### The maximum gap near the Fermi level of indium-doped crystals: locating a crystal with a wanted value

Here it is shown how one of 13 indium-doped crystals can be found with a maximum gap near the Fermi level within 0.20 eV of 1.87 eV. Each calculation is made with LDA in VASP and covers a single candidate. For each candidate, the distance to the site's neighbours has been calculated before. The values are as follows.

```
candidate,crystal structure,defect,mean distance to neighbours (Å)
Al2CdS4,spinel,"In-doped, cell of 28 atoms",2.48
Cd6TeSe5,R3,"In-doped, cell of 24 atoms",2.73
Mg2ZnO3,P3m1,"In-doped, cell of 36 atoms",2.10
ZnCdSe2,R3m,"In-doped, cell of 28 atoms",2.69
SiGeO4,Cmmm,"In-doped, cell of 24 atoms",2.04
ZnSiN2,P3m1,"In-doped, cell of 36 atoms",2.07
SnSb2Te4,–,"In-doped, sheet, cell of 28 atoms",3.05
MgGeN2,Pna2_1,"In-doped, cell of 32 atoms",2.18
HfNiSn,half-Heusler,"In-doped, cell of 24 atoms",2.61
HfGeO4,Cmmm,"In-doped, cell of 24 atoms",2.14
Mg2SiGeO6,R3,"In-doped, cell of 40 atoms",2.09
Ga5As4P,I-4,"In-doped, cell of 30 atoms",2.57
MgZnSi2O6,R3,"In-doped, cell of 40 atoms",2.09
```

Earlier results for indium-doped crystals show that those with a larger distance to the site's neighbours mostly have a smaller maximum gap near the Fermi level. This is used to guide the choice of the next candidate. The calculation is first made for In-doped HfGeO4, giving 2.21 eV. The value is too high. The next candidate is therefore In-doped MgGeN2, whose distance to the site's neighbours of 2.18 Å is larger, and 2.50 eV is found for it. The rule of thumb does not hold for In-doped MgGeN2: its result has moved away from the target. Other factors besides distance to the site's neighbours must play a part, and the search is continued. A larger distance to the site's neighbours should bring the value down, so In-doped Ga5As4P is chosen, with 2.57 Å. Its result is 0.69 eV. This result is too low, so a crystal with a smaller distance to the site's neighbours is chosen next: In-doped Al2CdS4, whose distance to the site's neighbours is 2.48 Å. It gives 1.82 eV. The crystal that was sought has thus been found.